# Finding a crystal with a given formation energy among crystals that contain zirconium

The task is to pick, from 8 crystals that contain zirconium, one with a formation energy of -2.21 eV/atom, allowing 0.08 eV/atom either way. The formation energy of each candidate is calculated with PBEsol in VASP 6.6.1, one at a time. The following table gives, for each candidate, the volume per atom found in earlier calculations.

| candidate | volume per atom (Å³) |
|---|---|
| Zr2TiNbSi4 (Pmmm) | 16.1 |
| ZrHfSnPb3O9 (Cm) | 14.1 |
| Zr4Si3Ge (P2/m) | 17.9 |
| ZrTi2WGe4 (I-4m2) | 17.4 |
| ZrTiCu2 (Amm2) | 15.6 |
| ZrV2W3Si3 (Amm2) | 14.8 |
| BaSc2ZrO6 (Pmc2_1) | 12.6 |
| KZr2AlO6 (Fm-3m) | 13.9 |

Among crystals that contain zirconium, earlier results show that the formation energy is mostly higher when the volume per atom is larger. This guided which candidate we tried.

The calculation for Zr2TiNbSi4, the first candidate, gives -0.56 eV/atom. We need to bring the value down, so the next crystal should have a smaller volume per atom. We pick KZr2AlO6 (13.9 Å³) and get -2.32 eV/atom. The last two results define a straight line, which meets the target at a volume per atom of about 14.0 Å³. Of the remaining candidates, ZrHfSnPb3O9 with 14.1 Å³ is nearest to this, and it gives -2.25 eV/atom. This crystal fulfils the target of -2.21 eV/atom. It is the one we were looking for, found after three runs.